Calculations with MACE-MPA-0+D3(BJ) in MACE are used to find the strain along [001] under uniaxial stress at which ZrO2 (P2_1/c) has a density of 5.64 g/cm³, to within 0.01 g/cm³. No settings other than -4.5, -3, -1.5 and 0 % were considered in the runs.

A first run at -1.5 % gives 5.70 g/cm³.

The result is too high, and stretching a crystal usually lowers its density. The next setting is therefore 0 %, for which 5.64 g/cm³ is obtained.

This is within the tolerance, and the search is ended.